In this section I look for the biaxial strain in the (001) plane that brings the mean nearest-neighbour distance of HfSiC2 (P-4m2) to 1.9969 Å, within 0.0009 Å, with calculations done in SIESTA at the vdW-DF-C09 level. Only the settings -0.75, 0, +0.75 and +1.5 % were available for the runs.

The search begins at 0 %, where the result is 2.0037 Å. It is known that stretching a crystal usually moves its atoms apart. As the current value was too high, this pointed towards -0.75 %, and that run returned 1.9975 Å. This is close enough to the target of 1.9969 Å, so the search ended after two runs.